Let me now determine at which share of Ga replaced by Al the formation energy of Ga6SbAs3P2 (Cm) equals -0.3346 eV/atom to within 0.0060 eV/atom. I calculate it with PBEsol, running Quantum ESPRESSO. For this question I work with the settings 0, 33.3, 50, 83.3 and 100 % only, because those are the ones at which a run can be done.

The first run, at 0 %, gives -0.2715 eV/atom. My first run used a setting at one end of the range, and the value came out too high. That leaves settings on one side only, so I try 50 % next, which gives -0.3347 eV/atom. This is close enough to the target of -0.3346 eV/atom, and the search ends after two runs.